Aim: a crystal among 10 crystals that contain carbon with an elastic constant C44 of 55.9 GPa, within 6.0 GPa. Method: MACE-MPA-0 in MACE 0.3.16, one candidate at a time. Known values of the formation energy, from earlier calculations, for each candidate:

\begin{tabular}{lr}
\hline
candidate & formation energy (eV/atom) \\
\hline
Li2GeC (P6\_3/mmc) & 0.7368 \\
TiMoSiC (P6\_3mc) & -0.5345 \\
Zr2HfSi3C6 (P31m) & 0.0080 \\
Zr5As3C2 (R-3m) & -0.9341 \\
HfTiAl4C5 (R3m) & -0.3906 \\
Hf3TiC3N (R3m) & -1.2068 \\
SiC (rock salt) & 0.4892 \\
Ga2InC2 (I4/mmm) & 0.8694 \\
GePb4C3 (P-43m) & 1.1920 \\
NbAlC2 (R-3m) & -0.0175 \\
\hline
\end{tabular}

Among crystals that contain carbon, a higher formation energy has mostly gone with a lower elastic constant C44 in earlier results. I let this guide my choice. The first candidate is Hf3TiC3N, which gives 182.1 GPa. The last value is too high. I continue with Zr2HfSi3C6, whose formation energy of 0.0080 eV/atom is higher, and get 28.0 GPa. I estimate with a straight line through the last two results that the target lies at a formation energy of about -0.2119 eV/atom. The nearest remaining candidate, HfTiAl4C5 (-0.3906 eV/atom), gives 103.6 GPa. A straight line through the last two results puts the target at a formation energy of about -0.1391 eV/atom. Among the remaining candidates, NbAlC2 comes nearest (-0.0175 eV/atom). It gives 57.5 GPa. The target of 55.9 GPa is met by NbAlC2, with 57.5 GPa. This concludes the search after four runs.